## Finding a crystal with a wanted Fermi velocity among crystals that contain palladium

Which of 10 crystals that contain palladium has a Fermi velocity of 6.1 ×10⁵ m/s, within 0.2 ×10⁵ m/s? The Fermi velocity is calculated with BLYP in SIESTA 5.4.2, one candidate at a time. The calculations start from structures already relaxed with PBEsol.

The table gives the mean atomic mass, already known, for every candidate.

```
candidate,mean atomic mass (u)
InPd2Ge (C222),100.07
FeNiPd (Imm2),73.65
NbPd3 (I4/mmm),103.04
FeCoNiPd (Pmmm),69.97
MnCoNiPd (Pmm2),69.75
InPd (CsCl type),110.62
PdPtBiSb (P3m1),158.06
Pd2SiGe (C222),78.39
FePd (P4/mmm),81.13
AlPd2Ge (C222),78.11
```

Earlier results for crystals that contain palladium show that those with a higher mean atomic mass mostly have a higher Fermi velocity, and this guides the choice.

The first candidate is MnCoNiPd, and its Fermi velocity comes out as 2.8 ×10⁵ m/s. Too low, so the search moves to a higher mean atomic mass. InPd, at 110.62 u, gives 9.9 ×10⁵ m/s. By a straight line through the last two results, the target lies at a mean atomic mass of roughly 88.75 u. Next is FePd (81.13 u), with a result of 4.6 ×10⁵ m/s. A straight line through the last two results puts the target at a mean atomic mass of about 89.48 u. Of those left, InPd2Ge comes nearest (100.07 u), and it gives 6.0 ×10⁵ m/s. Its result matches the target of 6.1 ×10⁵ m/s within the tolerance, and the search stops after four runs.